**A crystal with a chosen ionisation energy among films that contain lithium**

This entry searches 11 films that contain lithium for an ionisation energy of 3.604 eV within 0.100 eV, calculating one candidate at a time by PBE in SIESTA. Before these calculations I relaxed the crystal structures with a different method, PBEsol. From earlier calculations, the candidates have the band gaps shown here.

```
candidate           crystal structure                     film  band gap (eV)
LiNbO3(11-20)                     R3c                    5.1 Å          3.506
Na2Li2TeSe(11-20)                 R3m                    4.7 Å          2.664
NaLi2Sc3N3Cl3(010)                 Cm                   15.0 Å          2.952
RbLiS(100)                     P4/nmm                    6.5 Å          2.121
LiBeAs(100)                    P4/nmm                    3.7 Å          1.803
LiTaO3(11-20)                     R3c                    7.7 Å          3.049
Li3Ag2Br5(001)                      –  14 Å, Ag at the surface          1.421
Li4PC2N3(110)                    Amm2                    6.0 Å          3.116
LiBr(001)                           –  14 Å, Li at the surface          5.306
Li2AlCuAs2(11-20)                 R3m                    4.1 Å          1.342
Li2HfF6(10-10)                  P-31m                   12.9 Å          7.633
```

For films that contain lithium, earlier results show that a higher ionisation energy mostly comes with a larger band gap. This guides my choice among the candidates.

A first calculation, for Na2Li2TeSe(11-20), gives an ionisation energy of 4.164 eV. Too high. I therefore pick RbLiS(100), whose band gap is smaller at 2.121 eV, and obtain 3.618 eV. That meets the target: RbLiS(100) gives 3.618 eV, after two runs in all.